## Si2Ge3Sn (P3m1): search over pressure for a target lattice parameter c

Question for this entry: at which pressure does the lattice parameter c of Si2Ge3Sn (P3m1) come to 9.872 Å (within 0.006 Å)? I answer it with PBEsol runs in VASP. The settings open to me are 0, 1, 2 and 3 GPa, and nothing else.

I started at 0 GPa and got 9.955 Å. Result is too high. From physics, pressure usually shortens the lattice parameters. Next I ran 1 GPa, and it gave 9.911 Å.

The last two runs, joined by a straight line, point to about 1.9 GPa. The closest I can take is 2 GPa, which gives 9.872 Å. Good enough: the result is within tolerance, and I made three runs in total.